## The search for a specified defect formation energy among carbon interstitials in crystals that contain nitrogen

We look among 10 carbon interstitials in crystals that contain nitrogen for one with a defect formation energy of 0.9 eV, within 0.2 eV. The candidates are calculated one after the other with PBE, using VASP. Earlier calculations give the maximum shift of a host atom for every candidate, as set out in the following table.

```
candidate  crystal structure                            defect  max. shift of a host atom (Å)
Zr2HfTiN4                R3m  C interstitial, cell of 33 atoms                            1.4
HfWN2                  P-6m2  C interstitial, cell of 37 atoms                            0.8
Ti4CN3                P4/mmm  C interstitial, cell of 33 atoms                            1.3
Hf3N2                   R-3m  C interstitial, cell of 36 atoms                            0.1
TaW3N4                  Amm2  C interstitial, cell of 25 atoms                            0.7
TaMo3N4                P-3m1  C interstitial, cell of 33 atoms                            0.8
Zr3HfN4               I4/mmm  C interstitial, cell of 33 atoms                            1.4
Hf4SiCN2                C2/m  C interstitial, cell of 25 atoms                            0.2
Zr2HfN3                P-3m1  C interstitial, cell of 37 atoms                            0.7
Zr2TaNbN4              P-6m2  C interstitial, cell of 33 atoms                            0.7
```

Among carbon interstitials in crystals that contain nitrogen, a larger maximum shift of a host atom has mostly gone together with a higher defect formation energy in earlier results, and this is used to choose among the candidates.

1. Starting with the C interstitial in Zr3HfN4, we obtain a defect formation energy of 4.2 eV.
2. The result is above the target. We therefore move to a smaller maximum shift of a host atom and take the C interstitial in TaW3N4 (0.7 Å), which gives 3.7 eV.
3. Since the value exceeds the target, the next candidate should have a smaller maximum shift of a host atom. This is the C interstitial in Hf3N2, at 0.1 Å, which yields -1.3 eV.
4. The result is below the target. We therefore move to a larger maximum shift of a host atom and take the C interstitial in Hf4SiCN2 (0.2 Å), which gives 0.8 eV.

This crystal meets the requirement, and the search is complete.